Biaxial strain in its plane needed for a target film height in ReMoS4 (single layer)

At which biaxial strain in its plane does the film height of ReMoS4 (single layer) reach 3.11 Å, within 0.02 Å? Calculations with PBE in VASP 6.6.1 answer this. The data set covers 0, +1, +2 and +4 % and no other settings.

At 0 %, the first run gives 3.27 Å. The first result, from an end setting, was too high. Settings on one side are all that is left. We try +2 % next. The result is 3.15 Å.

Moving further in the same direction, we run at +4 %. This gives 3.05 Å. No available setting works. +2 % gives a result on one side of 3.11 Å and +4 % on the other. They are neighbours. Both miss the tolerance. The nearest result is 3.15 Å, from +2 %. Interpolating between the two gives about +2.8 %.

The runs are listed here in the order they were made.

```
strain (%)  height (Å)
0                 3.27
2                 3.15
4                 3.05
```